The surface energy is to be 1.123 J/m², within 0.070 J/m², for one of 14 films that contain manganese. Candidates are calculated singly with SevenNet-0, using SevenNet. From earlier calculations, the mean nearest-neighbour distances of the candidates are as follows.

```
candidate       crystal structure    film  mean nearest-neighbour distance (Å)
MnPd(110)               CsCl type  13.0 Å                                2.670
MnNiAs(110)          half-Heusler   6.0 Å                                2.388
MnCu5(001)                   P2/m  19.0 Å                                2.554
MnB(001)                     Pnma   4.1 Å                                1.918
MnSi(001)                   P2_13   6.7 Å                                2.333
MnFeB8(110)                  P2/m  10.0 Å                                1.759
Mn2AlB2(100)                 Cmmm   7.2 Å                                2.018
MnCoNiPd(110)                Pmm2   8.6 Å                                2.447
MnCo(11-20)               WC type   6.1 Å                                2.430
Mn2BiSb(11-20)              P-6m2   6.3 Å                                2.680
Mg2MnB6(001)                 C2/m  18.4 Å                                1.895
CaMnSi(100)                P4/nmm   9.8 Å                                2.545
MnBi(10-10)             NiAs type  14.9 Å                                2.846
BaMnCoGe2(010)               Fdd2   8.0 Å                                2.553
```

For films that contain manganese, earlier results show the surface energy is mostly lower where the mean nearest-neighbour distance is larger. That points the way.

The first candidate is MnCu5(001). Its surface energy comes out at 1.016 J/m². Too low, so CaMnSi(100) is tried next, with its smaller mean nearest-neighbour distance of 2.545 Å. Result: 0.939 J/m². CaMnSi(100) does not follow the rule of thumb: its result lies further from the target. Other factors besides the mean nearest-neighbour distance matter, and we continue. Since the value falls short of the target, we choose a smaller mean nearest-neighbour distance: MnCoNiPd(110) (2.447 Å), which gives 1.157 J/m². That matches the target within the tolerance, and the search is complete after three runs.